Search log for SiGe2SnO8 (Pmmm): which biaxial strain in the (001) plane gives a volume per atom of 9.666 Å³, with a tolerance of 0.020 Å³? Each point is a rigid-ion Morse calculation in LAMMPS 22 Jul 2025. Only -1.5, -0.75, 0, +0.75 and +1.5 % are available as settings for the runs.

A first run is made at 0 % and gives 9.768 Å³.

Result too high at this point. It is known that stretching a crystal usually gives it more volume. Following that, -1.5 % was tried and gave 9.542 Å³.

Fitting a straight line to the last pair of runs points to about -0.68 %. At -0.75 %, the nearest setting on offer, the result is 9.654 Å³.

Close enough to 9.666 Å³. Done after three runs.